**Crystals of space group I4_1/amd: selection of a candidate by electronic permittivity**

Among 12 crystals of space group I4_1/amd, one with an electronic permittivity within 0.100 of 3.973 is sought. Calculations are performed with r2SCAN in the unnamed plane-wave code for a single candidate at a time. The band gap of each candidate is known from earlier calculations and is listed below.

| candidate | band gap (eV) |
|---|---|
| BSbO4 | 2.4 |
| NbBO4 | 3.1 |
| HfSiS4 | 2.0 |
| LaAsO4 | 4.9 |
| ThSiO4 | 5.6 |
| SrCu2O2 | 2.1 |
| AuCl | 2.2 |
| TiO2 | 2.5 |
| CeO2 | 2.0 |
| ThGeO4 | 4.7 |
| BaCu2O2 | 1.6 |
| ZrGeO4 | 5.1 |

Since earlier results for crystals of space group I4_1/amd show a lower electronic permittivity mostly where the band gap is larger, the candidates are chosen with this in view.

1. TiO2 is calculated first. Its electronic permittivity is 6.013.
2. Since the result is too high, the search moves to a larger band gap. The candidate LaAsO4, whose band gap is 4.9 eV, gives 3.377.
3. A straight line through the last two results puts the target at a band gap of about 4.4 eV. Of the remaining candidates, ThGeO4 comes closest, at 4.7 eV, and gives 3.724.
4. Since the result is too low, the search moves to a smaller band gap. The candidate NbBO4, whose band gap is 3.1 eV, gives 5.465.

On the basis of the results so far and the rule that guided the search, the wanted crystal should have a band gap between 3.1 eV and 4.7 eV. None of the remaining untried candidates lies in that range, so the search ends here without a match. The closest result was that of ThGeO4, with 3.724.